### Screening crystals of the CsCl type for a target bulk modulus

Among 14 crystals of the CsCl type, one with a bulk modulus of 62 GPa (within 6 GPa) is sought. Candidates are calculated one after the other with PET-MAD-S 1.6 in UPET. The following table lists the previously calculated mean nearest-neighbour distance of each candidate.

| candidate | mean nearest-neighbour distance (Å) |
|---|---|
| ScRu | 2.77 |
| MgPd | 2.73 |
| LaZn | 3.24 |
| TaW | 2.80 |
| YAl | 3.12 |
| MgRh | 2.67 |
| MgAu | 2.84 |
| GaRu | 2.60 |
| TiOs | 2.68 |
| AlIr | 2.60 |
| MgAg | 2.86 |
| LuMg | 3.21 |
| ZnAu | 2.73 |
| BeAu | 2.57 |

Previous results on crystals of the CsCl type were used as a guide. For these, a larger mean nearest-neighbour distance has mostly been accompanied by a lower bulk modulus.

Starting with TaW, a value of 187 GPa is found. To bring the result down, LaZn was tried, having a larger mean nearest-neighbour distance of 3.24 Å. It gives 43 GPa. From a straight line through the two most recent results, a mean nearest-neighbour distance of about 3.18 Å is expected to meet the target. LuMg, with 3.21 Å, is nearest among those left and yields 45 GPa. Too low a value is obtained, so the search moves to a smaller mean nearest-neighbour distance. YAl, at 3.12 Å, gives 60 GPa. The result lies within tolerance, so this is the crystal being searched for.